### Finding the thickness of a film with (110) faces at which AlCu (P4/mmm) reaches a target density of states near the Fermi level

This section seeks the thickness of a film with (110) faces that brings the density of states near the Fermi level of AlCu (P4/mmm) to 0.301 states/eV per atom, within 0.004 states/eV per atom. The calculations are done with PBEsol in FLEUR MaX-R8.1. Within this work, runs are possible at 3.9, 7.9, 11.8 and 15.8 Å and at no other settings.

The first run, at 3.9 Å, gives 0.387 states/eV per atom.
A value that is too high at an end of the range leaves just one direction to go. So the search moves to 7.9 Å. This run gives 0.350 states/eV per atom.
Moving on in the same direction, the next run is at 11.8 Å and gives 0.344 states/eV per atom.
Since the last step did not go far enough, 15.8 Å comes next, giving 0.301 states/eV per atom.
With this value inside the tolerance, the search is complete after four runs.